## Searching crystals that contain barium for a given formation energy

Target: a formation energy of -2.328 eV/atom, within 0.090 eV/atom. Candidates: 12 crystals that contain barium. Each is calculated in turn with PBE, using Quantum ESPRESSO. The volume per atom of each candidate is known from earlier calculations and listed below.

| candidate | structure | volume per atom (Å³) |
|---|---|---|
| BaSrLi2B6S12 | P1 | 22.54 |
| Ba2ScNbO6 | P4/mmm | 14.30 |
| Ba2ScTaO6 | Pmm2 | 14.39 |
| BaSc2HfO6 | P4/mmm | 13.13 |
| BaCaAs | I4/mmm | 32.51 |
| BaNi2As2 | C2/m | 20.47 |
| BaSn2PbO6 | Pmm2 | 14.52 |
| BaMoO3 | cubic perovskite | 13.44 |
| BaSrScNbO6 | P4/nmm | 13.99 |
| BaCaYBiO6 | F-43m | 15.86 |
| BaCaV2O6 | P-6m2 | 13.08 |
| BaBiO3 | C2/m | 17.12 |

In earlier results for crystals that contain barium, volumes per atom and formation energies mostly rise together. A larger volume per atom thus suggests a higher formation energy.

The first candidate is BaCaV2O6. Its formation energy comes out as -2.541 eV/atom. The result is below the target. A larger volume per atom is needed, so Ba2ScTaO6 (14.39 Å³) comes next and gives -3.132 eV/atom. Ba2ScTaO6 does not follow the guide, as its result moved away from the target. So more than volume per atom matters, and the search continues. Since the value is too low, the next candidate has a larger volume per atom: BaNi2As2, with 20.47 Å³. Result: -0.644 eV/atom. Linear estimate from the last two results: volume per atom about 16.35 Å³. The nearest remaining candidate, BaCaYBiO6 at 15.86 Å³, gives -2.293 eV/atom. This matches the target of -2.328 eV/atom, so this crystal is the one sought. The search ends after four runs.